For GaB3As2N2 (Pmm2), we want to find the pressure at which the mean nearest-neighbour distance comes to 1.6332 Å, within 0.0008 Å. We answer this with calculations using rev-vdW-DF2 in Quantum ESPRESSO. Before we look for an answer, keep in mind that calculations can only be run at a fixed set of settings, namely 0, 2, 4 and 8 GPa.

We begin at 0 GPa. This first run gives 1.6388 Å.

The value so far is too high. We know that pressure usually brings the atoms closer together, so the next setting should lie on the side this points to. We try 2 GPa, which gives 1.6337 Å.

We have reached 1.6332 Å within the tolerance, and the search ends here.